The aim is to find the biaxial strain in the (100) plane for which In2O3 (Pbcn) has a mean nearest-neighbour distance of 2.1643 Å, with a tolerance of 0.0010 Å. Each run is a calculation with PBE in VASP. Calculations are available only at the following settings: -1.5, -1, -0.5 and 0 %.

At 0 %, the first run gives 2.1710 Å. Given that the value is too high and that stretching a crystal usually moves its atoms apart, the appropriate next setting is −1 %. It yields 2.1578 Å.

The last two runs, joined by a straight line, point to about −0.51 %. The nearest available setting is −0.5 %. It gives 2.1643 Å. The result lies within the tolerance, and no further runs are needed.